Search over biaxial strain in the (0001) plane for a target band gap of BiBr3 (P6_322)

I wanted to find the biaxial strain in the (0001) plane at which the band gap of BiBr3 (P6_322) reaches 3.21 eV, within 0.01 eV, using GLLB-SC calculations in GPAW 26.7.0. All structures used here had first been relaxed with r2SCAN+D3(BJ). I can only run calculations at the following settings: -4.5, -3, -1.5 and 0 %.

At 0 %, the first result was 3.37 eV. Because the first result was too high at the extreme setting, only one side of the range is left to search. I took -1.5 % next and obtained 3.30 eV.

From a straight line through the last two runs I expected the target near -3.4 %. The run at -3 %, the nearest setting, gave 3.21 eV. The result lies within the tolerance of the target, so no further runs are needed.